The basal-plane lattice thermal conductivity at 300 K of crystals of four elements and the choice of a suitable crystal

From 12 crystals of four elements, a crystal is to be identified whose basal-plane lattice thermal conductivity at 300 K is 16 W/(m K), within 2 W/(m K). The basal-plane lattice thermal conductivity at 300 K is obtained one candidate at a time from PET-OMat-S calculations in UPET 0.3.1.

The values of transverse speed of sound from earlier calculations are collected in the following table.

| candidate | structure | transverse speed of sound (km/s) |
|---|---|---|
| GaBPN | P3m1 | 5.119 |
| YScAl2N4 | R3m | 5.150 |
| Zn5HgSe2S4 | P3m1 | 2.337 |
| NaLi2LaP2 | P-3m1 | 3.464 |
| KAlC2O6 | R-3 | 3.796 |
| NaLi2LaBi2 | P-3m1 | 2.026 |
| ZnCdSeS | P3m1 | 2.075 |
| AlGa2In2Sb5 | I-4m2 | 2.090 |
| GaB2SbAs2 | I-4m2 | 3.378 |
| Ga5SbAs3P | R3m | 2.732 |
| GaCuHg2Te4 | I-4 | 1.620 |
| MgCdHgTe3 | P3m1 | 1.513 |

Earlier results for crystals of four elements show that those with a higher transverse speed of sound mostly have a higher basal-plane lattice thermal conductivity at 300 K. This guides the choice of candidates. For MgCdHgTe3, the first candidate, the calculation gives 2 W/(m K). The value is too low. Taking ZnCdSeS next, whose transverse speed of sound is 2.075 km/s and thus higher, gives 10 W/(m K). The last two results suggest, by a linear estimate, a transverse speed of sound of about 2.497 km/s. Zn5HgSe2S4 is closest among those left, at 2.337 km/s. It yields 3 W/(m K). Against the rule of thumb, the result for Zn5HgSe2S4 lies further from the target. Evidently the transverse speed of sound does not account for everything, and the search goes on. To raise the result, the search moves to a higher transverse speed of sound: Ga5SbAs3P, with 2.732 km/s, gives 17 W/(m K). The search is thus complete: this crystal meets the requirement within the tolerance.